Search over biaxial strain in the (001) plane for a chosen density of states near the Fermi level of BaSrRuO4 (I4mm)

This search determined the biaxial strain in the (001) plane at which the density of states near the Fermi level of BaSrRuO4 (I4mm) equalled 0.42 states/eV per atom within 0.01 states/eV per atom, using PBE in SIESTA. Calculations could be carried out only at -4.5, -3, -1.5 and 0 %.

The run at 0 % came first and gave 0.53 states/eV per atom. The value from the first run was too high, and that run had already used a setting at the limit of the range. This left settings on one side only. The run with -1.5 % gave 0.52 states/eV per atom.

The change was in the right direction but too small. A run further along, at -3 %, gave 0.46 states/eV per atom. From the last two runs, a linear estimate placed the target at roughly -4.0 %. The nearest setting available was -4.5 %, which gave 0.42 states/eV per atom. This lay within the tolerance, and no further settings were tried.